Target: a maximum gap near the Fermi level of 1.381 eV, give or take 0.090 eV. Candidates: 11 germanium-doped crystals. Method: r2SCAN in VASP 6.6.1, one crystal per run.

From earlier calculations, the distance to the site's neighbours of each candidate is already known:

```
candidate,crystal structure,defect,mean distance to neighbours (Å)
GaIn2P3,P3m1,"Ge-doped, cell of 24 atoms",2.41
MgAlInO4,Imma,"Ge-doped, cell of 28 atoms",1.94
LiZnPS4,I-4,"Ge-doped, cell of 35 atoms",2.20
Hf3Si3N8,C2,"Ge-doped, cell of 28 atoms",1.94
BeAg2SnS4,I-4,"Ge-doped, cell of 32 atoms",2.25
B3As2P,Imm2,"Ge-doped, cell of 30 atoms",2.08
RbNa2BO3,Pmmn,"Ge-doped, cell of 28 atoms",1.77
Na3BiSe4,I-43m,"Ge-doped, cell of 32 atoms",2.37
SrBi2O6,P-31m,"Ge-doped, cell of 27 atoms",1.91
CdTe,wurtzite,"Ge-doped, cell of 36 atoms",2.65
K3Ag3As2,R-3m,"Ge-doped, cell of 32 atoms",2.58
```

Earlier results on germanium-doped crystals link the two properties. Where the distance to the site's neighbours is larger, the maximum gap near the Fermi level is mostly smaller, and this guides which candidate to try. Ge-doped MgAlInO4 first. Its maximum gap near the Fermi level is 3.300 eV. Above target. Next is Ge-doped K3Ag3As2, with a larger distance to the site's neighbours of 2.58 Å. Result: 0.903 eV. A linear estimate puts the required distance to the site's neighbours at about 2.45 Å. Among the remaining crystals Ge-doped GaIn2P3, at 2.41 Å, is nearest. Its result is 0.898 eV. The result for Ge-doped GaIn2P3 moved away from the target, against the rule of thumb. So the distance to the site's neighbours is not all that counts. The search goes on. Since that is too low, we pick a crystal with a smaller distance to the site's neighbours, namely Ge-doped BeAg2SnS4 at 2.25 Å. It gives 1.523 eV. The last two results, on a straight line, point to a distance to the site's neighbours of about 2.29 Å. Ge-doped Na3BiSe4 is closest with 2.37 Å and gives 1.398 eV. This is the crystal that was sought, with a value matching 1.381 eV.